### Matching a target volume per atom in ScNbO4 (P2/c) by varying the biaxial strain in the (001) plane

We want to find the biaxial strain in the (001) plane at which ScNbO4 (P2/c) has a volume per atom of 11.550 Å³, allowing a tolerance of 0.030 Å³. The calculations use rSCAN in VASP. The calculations are restricted to the following settings: -2, -1, 0, +1 and +2 %.

At 0 %, the starting point, the result is 11.801 Å³. Because stretching a crystal usually gives it more volume, a result that is too high tells us which side of the range to try next. We therefore choose −2 % and obtain 11.529 Å³. This is within the tolerance of the target, so the search ends here.